We have 9 crystals of two elements. We want one whose mean nearest-neighbour distance is 1.9472 Å, give or take 0.0400 Å. The mean nearest-neighbour distance comes from SOGGA calculations in VASP, one crystal after another.

The mean atomic mass is already known for each candidate. The table lists it.

| candidate | mean atomic mass (u) |
|---|---|
| TiSi (Cmcm) | 37.98 |
| TaCo5 (C2/m) | 79.27 |
| InP (rock salt) | 72.90 |
| GeO2 (rutile) | 34.88 |
| SnO2 (rutile) | 50.24 |
| V3B2 (P4/mbm) | 34.89 |
| SiO2 (rutile) | 20.03 |
| InSe (rock salt) | 96.90 |
| HgTe (zinc blende) | 164.09 |

We use a trend from earlier results. In crystals of two elements, the mean nearest-neighbour distance is mostly larger when the mean atomic mass is higher.

First candidate: SiO2. Result: 1.7664 Å. This is too low. So the next crystal should have a higher mean atomic mass. We take TiSi, with mean atomic mass 37.98 u. It gives 2.4506 Å. A straight line through the last two results puts the target at a mean atomic mass of about 24.77 u. Of the remaining candidates, GeO2 comes nearest (34.88 u). It gives 1.8821 Å. Below the target. Next candidate: V3B2, with a higher mean atomic mass of 34.89 u. Result: 2.0754 Å. The search ends here without a match. The results so far and the search rule place the wanted mean atomic mass between 34.88 u and 34.89 u. No untried candidate falls in that range. The closest result is that of GeO2, at 1.8821 Å.